# How to find the biaxial strain in the (001) plane that gives Mn2Fe3Ni5 (P2/m) a wanted net spin moment per atom

We want to find the biaxial strain in the (001) plane at which Mn2Fe3Ni5 (P2/m) has a net spin moment per atom of 1.77 μB, allowing 0.02 μB either way. Each run is a calculation with PBE in VASP. Runs are available at -3, -1.5, 0, +1.5 and +3 % and at no other settings.

We start at 0 % and get 1.81 μB. The value is above the target, but a single run does not show the direction. A second run at -3 % gives 1.51 μB.

With the target between the runs at -3 % and 0 %, the natural next step is -1.5 %. There we obtain 1.77 μB. This result is close enough to the target, so the search stops after three runs.